# Which of the crystals with the zinc-blende structure has the lattice parameter a we want

We're looking through 12 crystals with the zinc-blende structure for a lattice parameter a of 5.59 Å, with a tolerance of 0.08 Å. The lattice parameter a of each candidate is calculated with WC in Quantum ESPRESSO 7.5 as we go.

Already known for each candidate is its mean atomic mass, shown below.

| candidate | mean atomic mass (u) |
|---|---|
| ZnS | 48.7 |
| GaAs | 72.3 |
| ZnO | 40.7 |
| CdTe | 120.0 |
| FeN | 34.9 |
| GaSb | 95.7 |
| BeO | 12.5 |
| SiGe | 50.4 |
| CdS | 72.2 |
| CdSe | 95.7 |
| TiN | 30.9 |
| RuSi | 64.6 |

Here is what guides the choice: among crystals with the zinc-blende structure, a higher mean atomic mass mostly goes with a larger lattice parameter a, going by earlier results.

We start with CdTe, whose lattice parameter a comes out as 6.51 Å. The value is too high. A crystal with a lower mean atomic mass is taken next, GaSb (95.7 u), and gives 6.10 Å. If the change between the last two results were linear, the target would sit at a mean atomic mass of about 65.5 u. Among those left, RuSi is closest at 64.6 u. It gives 5.27 Å. From a straight line through the last two results, we'd want a mean atomic mass around 76.6 u. That points to GaAs (72.3 u), with a result of 5.66 Å. So this is the crystal we were looking for.